The task is to find the pressure that brings the lattice parameter c of SiGe2C (Pmm2) to 15.380 Å, within 0.010 Å. Each run is a PET-OMat-S calculation in UPET. Only the settings 0, 2.5, 5 and 7.5 GPa are open to us.

The search starts at 0 GPa, which gives 15.658 Å. So far the value is too high. We know that pressure usually shortens the lattice parameters. The search therefore moves to 2.5 GPa. The result is 15.553 Å. A linear estimate from the last two runs points to about 6.6 GPa. The closest setting we can use is 7.5 GPa. The result there is 15.379 Å. This falls within the tolerance. No further runs are needed.